Suppose we want the lattice parameter a of IrO2 (rutile) to be 4.44 Å, within 0.01 Å. At which pressure does this happen? We find out through calculations with PET-MAD-S 1.6, run in UPET. Only 0, 2, 4 and 8 GPa are available as settings for the runs, and any answer must be chosen from among them.

To get started, we calculate at 0 GPa and obtain 4.49 Å.

Since the result so far is too high and since pressure usually shortens the lattice parameters, the sensible next step is 2 GPa. Running it gives 4.47 Å.

A linear estimate from the last two runs points to roughly 5.0 GPa. The nearest setting we can use is 4 GPa, which gives 4.46 Å.

A straight line through the last two runs reaches the target at about 8.0 GPa. The nearest setting available is 8 GPa, and it gives 4.43 Å.

This is close enough to 4.44 Å to count as a match, so no further runs are needed. In total we made four runs.